The pressure at which the lattice parameter a of Na3SbSe4 (I-43m) reaches 7.25 Å, within 0.02 Å, is sought here by calculations with PBEsol in VASP. The settings considered here are restricted to 0, 1.5, 3, 4.5 and 6 GPa.

The search is begun at 0 GPa, where 7.40 Å is found. It is known that pressure usually shortens the lattice parameters. With the current value too high, the calculation was therefore repeated at 3 GPa, which yielded 7.15 Å. From a straight line through the two most recent results, the target is expected at about 1.8 GPa. The run is made at 1.5 GPa, the nearest available setting, and gives 7.26 Å. This meets the target: at 1.5 GPa, a value of 7.26 Å is obtained, after three runs in total.